Finding the pressure that gives Ti (hcp) a chosen elastic constant C13

At what pressure does the elastic constant C13 of Ti (hcp) come to 127.9 GPa, within 2.0 GPa? Calculations with PBEsol in VASP answer this. The available settings are limited to 0, 5, 10 and 15 GPa.

Our first try is at 5 GPa, which gives 97.8 GPa. Since the value is too low and one run shows no direction, we add a run at 10 GPa. It comes out at 112.5 GPa. A straight line through the last two runs reaches the target at about 15.2 GPa. The nearest setting available is 15 GPa, which gives 126.8 GPa. The result is close enough to the target, so we are done after three runs.